# Adjusting biaxial strain in the (010) plane to set the strain normal to the plane of Bi3SbTe4Se2 (Pm)

The question is at which biaxial strain in the (010) plane the strain normal to the plane of Bi3SbTe4Se2 (Pm) equals -0.951 %, to within 0.100 %. It is answered by rev-vdW-DF2 calculations carried out in VASP. Runs are available only at the following settings: -2, -1, +1 and +2 %.

Run 1, at +1 %: -0.515 %. Because a crystal that is stretched in a plane usually gets thinner across it, and the value obtained so far is too high, the search moves to +2 %. This run gives -0.978 %. The tolerance is met. No further runs are made. An interpolated estimate for reaching exactly -0.951 % is +1.94 %.